Screening crystals that contain scandium for a chosen minimum direct gap

This search covers 14 crystals that contain scandium. The target is a minimum direct gap of 2.71 eV, within 0.10 eV, and each candidate gets its own LDA run in VASP 6.6.1.

The table lists the formation energy of each candidate from earlier calculations.

```
candidate,formation energy (eV/atom)
Ca2ScTaO6 (P4/mmm),-3.45
LaMgScO4 (I4mm),-3.37
YScInN3 (Imm2),-1.43
ScAl2BiO6 (I-42m),-3.01
Sc3InN4 (R-3m),-1.72
YSc2Al2N5 (I4mm),-1.75
ScNbPb2O6 (Pmm2),-2.65
ScTaPb2O6 (P4/mmm),-2.68
ScTaO4 (P2/c),-3.59
La2YScO6 (Cm),-3.80
LuScNb2O8 (I-4m2),-3.33
Sc2CdS4 (spinel),-1.69
La2Sc2InN5 (C2/m),-1.45
Y6ScGaN8 (C2/m),-1.84
```

Earlier results show a trend for crystals that contain scandium. A higher formation energy usually comes with a smaller minimum direct gap. We choose candidates with this in mind. For LuScNb2O8, the first candidate, the minimum direct gap is 3.54 eV. The value is above the target. We move to a higher formation energy and try ScNbPb2O6 (-2.65 eV/atom), which gives 2.26 eV. Fitting a straight line to the last two results points to about -2.89 eV/atom in formation energy. Among those left, ScAl2BiO6 is nearest with -3.01 eV/atom. Its result is 2.69 eV. This crystal is the one we were looking for.